The aim is to establish, by PBEsol calculations in Quantum ESPRESSO 7.5, the biaxial strain in the (010) plane at which the effective electron mass of VMnCuO4 (Cmcm) equals 1.715 mₑ to within 0.010 mₑ. Calculations can only be run at the following settings: 0, +1.5, +3 and +4.5 %.

The initial run was made at 0 % and gave 1.599 mₑ. Starting from an extreme setting produced a value that is too low, so every remaining candidate lies on the opposite side. Running +3 % next yields 1.804 mₑ.

Drawing a straight line through the two most recent results puts the target near +1.7 %. At +1.5 %, the closest available setting, the result is 1.718 mₑ. This is within tolerance of the target, so the search ends after three runs.